# Selecting from crystals of space group Cmmm by Fermi velocity

Among 13 crystals of space group Cmmm, which one has a Fermi velocity of 4.14 ×10⁵ m/s, within 0.20 ×10⁵ m/s? To answer this, we calculate the Fermi velocity with PBE in SIESTA 5.4.2, one candidate after another.

The mean nearest-neighbour distance of each candidate is known from earlier calculations. The values are listed below.

\begin{tabular}{lr}
\hline
candidate & mean nearest-neighbour distance (Å) \\
\hline
CuIr & 2.5971 \\
VW3 & 2.6806 \\
AgW & 2.7072 \\
TiNbGe2 & 2.6340 \\
Al3Cu & 2.7574 \\
AgPd3 & 2.7948 \\
Fe2CoCu & 2.5387 \\
TiW & 2.7510 \\
TaMo3 & 2.7335 \\
Co2NiPd & 2.5449 \\
AgIr3 & 2.7390 \\
Fe2CoPt & 2.6205 \\
Fe2CoNi & 2.5134 \\
\hline
\end{tabular}

Earlier results for crystals of space group Cmmm show a pattern. Those with a larger mean nearest-neighbour distance mostly have a higher Fermi velocity. This guides the choice of candidates. A first calculation, for Fe2CoCu, gives a Fermi velocity of 3.21 ×10⁵ m/s. This is too low. The next candidate should have a larger mean nearest-neighbour distance. We take CuIr, with a mean nearest-neighbour distance of 2.5971 Å. It gives 3.94 ×10⁵ m/s. With this result the target is met. The search ends here.